Target: a transverse speed of sound of 1.83 km/s for PbSe (rock salt), within 0.05 km/s. The share of Pb replaced by Ge is varied in PBE runs with VASP. We can run at 0, 25, 50, 75 and 100 % only.

The first run, at 100 %, gives 2.82 km/s. Because the first run already sits at the end of the available range and its result is too high, the search continues on the one remaining side with 50 %, which yields 2.17 km/s.

A straight line through the two latest runs hits the target at about 24 %. At 25 %, the nearest available setting, the result is 1.98 km/s. From the last two runs, a straight line points to about 5 %. Running at the nearest setting, 0 %, gives 1.84 km/s. This is within tolerance of the target, so the search ends.